The mean nearest-neighbour distance of Al2GaAsP2 (Cm) should come to 2.4023 Å (tolerance 0.0010 Å). The biaxial strain in the (001) plane is varied, and each setting is calculated with SevenNet-0 in SevenNet. The available settings are 0, +1, +2 and +3 %, and no others can be run.

First run at 0 %: 2.3929 Å. So far the value is too low. Known from physics: stretching a crystal usually moves its atoms apart. Next run uses +2 % and gives 2.4089 Å. The last two runs, joined by a straight line, put the target near +1.2 %. Next is +1 %, the nearest available, with 2.4024 Å. Close enough to 2.4023 Å. Stopped after three runs.